The aim is the biaxial strain in the (110) plane that brings the density of FePt (P4/mmm) to 15.96 g/cm³, within 0.03 g/cm³. Calculations with MEAM in LAMMPS answer this. Runs exist for -4.5, -3, -1.5 and 0 % and for no other setting.

The calculation at -4.5 % comes first and gives 16.18 g/cm³. Because stretching a crystal usually lowers its density, a value that is too high calls for -1.5 %. This gives 15.78 g/cm³.

A linear estimate from the last two runs puts the target at about -2.9 %. The nearest setting available is -3 %, which gives 15.97 g/cm³. The target of 15.96 g/cm³ is thus met within tolerance, after three runs.